Among 11 crystals of four elements, I searched for one whose volume per atom equals 12.14 Å³ to within 0.30 Å³, using PBE+U calculations in VASP, one candidate at a time. The table below gives the known mean atomic mass for every candidate.

| candidate | structure | mean atomic mass (u) |
|---|---|---|
| GdY2GaNi3 | Cmcm | 83 |
| Ba2VO3F | P4/nmm | 56 |
| KHfMnF7 | Cmcm | 41 |
| Li2MnInF7 | Imma | 29 |
| MgZn4Co3O8 | P3m1 | 37 |
| VAgAu2O4 | C2/c | 77 |
| KV3Ge2O9 | P6_3/mmc | 32 |
| Cs2V2Al2O7 | Cm | 41 |
| K2VSi3O9 | R3 | 24 |
| ScMnAl2O6 | Pc | 25 |
| Eu2Hg2RhGe5 | Ibam | 117 |

Earlier results for crystals of four elements show that those with a higher mean atomic mass mostly have a larger volume per atom. I used this to guide the choice of the next candidate.

For the first candidate, VAgAu2O4, the calculation gives 17.08 Å³. To bring the result down, I turned to MgZn4Co3O8, which has a lower mean atomic mass of 37 u. Its result is 12.32 Å³. With this result, the crystal meets the target value 12.14 Å³, and no further candidates were needed.